### Biaxial strain in the (100) plane required for a target density in SiGeO4 (Cc)

At which biaxial strain in the (100) plane does the density of SiGeO4 (Cc) come to 2.988 g/cm³, within 0.008 g/cm³? Calculations with PET-MAD-S 1.6 in UPET are used to answer this. No runs can be made at settings other than -1, 0, +1 and +2 %.

A first run at 0 % yields 3.099 g/cm³. The next run uses +2 % and gives 2.990 g/cm³. It was chosen because the value so far is too high and stretching a crystal usually lowers its density. The result lies close enough to the target of 2.988 g/cm³, so no further run is needed.